This search looks for the pressure that gives CaSnO3 (R3m) a mean nearest-neighbour distance of 2.03 Å. The tolerance is 0.01 Å. Each run uses LDA in VASP 6.6.1. The search is limited to 0, 4, 8 and 16 GPa. Runs cannot be made at any other setting.

The first run is at 8 GPa. It gives 2.05 Å.
The value so far is too high. It is known that pressure usually brings the atoms closer together. The next setting is therefore 16 GPa. It gives 2.03 Å.
This is within the tolerance. The search ends.